The goal is a volume per atom of 14.10 Å³ for CuPd3 (Cmmm), within 0.02 Å³, by adjusting the biaxial strain in the (001) plane. The runs below were done with PET-OMAD-S in UPET. Of all the settings one might want, only -1.6, -0.8, 0, +0.8 and +1.6 % can actually be computed.

The first calculation is at 0 % and yields 13.85 Å³. Here it helps to recall that stretching a crystal usually gives it more volume. The value is currently too low, so the next run uses +1.6 % and gives 14.09 Å³. That counts as a match for the target, and the search is finished after two runs.